The task is to find the pressure at which CuCrO2 (C2/m) has a lattice parameter a of 4.56 Å, to within 0.02 Å. Calculations with PBEsol, performed in VASP 6.6.1, provide the answer. Only the settings 0, 5, 10 and 20 GPa can be used in the calculations.

The run at 0 GPa serves as a starting point and gives 4.93 Å.

It is known that pressure usually shortens the lattice parameters. With the present value too high, the search therefore continues with 5 GPa, and the result is 4.82 Å.

A straight line through the last two runs reaches the target at about 16.8 GPa. The nearest available setting is 20 GPa, which gives 4.55 Å.

With this value the target of 4.56 Å is met within the tolerance, and the search is finished.